Among 14 crystals that contain fluorine, a crystal with a maximum zone-centre phonon frequency without LO shift of 234.2 cm⁻¹, within 20.0 cm⁻¹, was sought by calculating the maximum zone-centre phonon frequency without LO shift of one candidate after another with PET-MAD-S 1.6 in UPET. Values of the volume per atom from earlier calculations are available for all candidates and are given in the table.

| candidate | structure | volume per atom (Å³) |
|---|---|---|
| K2Na3F5 | I4/mmm | 15.23 |
| MgZnH3F | Amm2 | 9.89 |
| ZrPb3F10 | Pmmm | 14.00 |
| La2SbClF2 | P4mm | 22.23 |
| Ga4N3F3 | C2 | 10.74 |
| TiPb3F10 | Pmmm | 13.48 |
| Li4AsF | R-3m | 13.24 |
| LuCuPF | R3m | 15.14 |
| BaSrF4 | P4/mmm | 17.96 |
| Na3YF6 | P2_1/c | 14.04 |
| Rb4VGaF12 | P-3m1 | 16.45 |
| Cs3RbF4 | Cmmm | 26.00 |
| Zr2Ge2PF | P4mm | 17.00 |
| MgPb2F6 | P-3m1 | 15.08 |

For crystals that contain fluorine, earlier calculations indicate that the maximum zone-centre phonon frequency without LO shift is mostly lower where the volume per atom is larger. The search made use of this.

The first candidate is Rb4VGaF12, whose maximum zone-centre phonon frequency without LO shift comes out as 695.9 cm⁻¹. Since the value exceeds the target, the next candidate is Cs3RbF4, whose volume per atom is larger at 26.00 Å³. Its result is 240.1 cm⁻¹. This crystal is therefore the one that was sought, and the search ended there.